The minimum direct gap of crystals of three elements: a screening for a specified value

From a set of 11 crystals of three elements, a crystal with a minimum direct gap of 1.449 eV, within 0.070 eV, is to be found. For this, MS2 calculations in GPAW 26.7.0 are carried out on one candidate after another. All calculations used structures that had previously been relaxed with PBEsol.

The candidates are listed below together with their mean atomic mass, which is known in advance.

| candidate | mean atomic mass (u) |
|---|---|
| NaSbO2 (P4mm) | 44 |
| ScAlN2 (P3m1) | 25 |
| AlGa2P3 (Cm) | 43 |
| AlInO3 (R32) | 38 |
| SiPbO3 (cubic perovskite) | 57 |
| TaNbN2 (Imm2) | 75 |
| RbTlBr4 (P2_1/c) | 102 |
| Al4SbAs3 (Cm) | 57 |
| TaCu3S4 (P-43m) | 62 |
| Sr2IN (R-3m) | 79 |
| TiGeO3 (cubic perovskite) | 34 |

The choice of the next candidate is guided by earlier results for crystals of three elements, in which a higher mean atomic mass is mostly accompanied by a smaller minimum direct gap.

The first crystal taken up is TiGeO3, and its minimum direct gap is found to be 2.183 eV. As the value is too high, a candidate with a higher mean atomic mass is selected, namely SiPbO3, with 57 u. Its result is 3.170 eV. The result for SiPbO3 moved away from the target, contrary to the rule of thumb, which shows that the mean atomic mass is not the only factor. The search continues. Because the result lies above the target, the choice falls on a crystal with a higher mean atomic mass, namely RbTlBr4 (102 u). The calculated value is 1.495 eV. This satisfies the tolerance, so the crystal is the one sought. The search required three runs in total.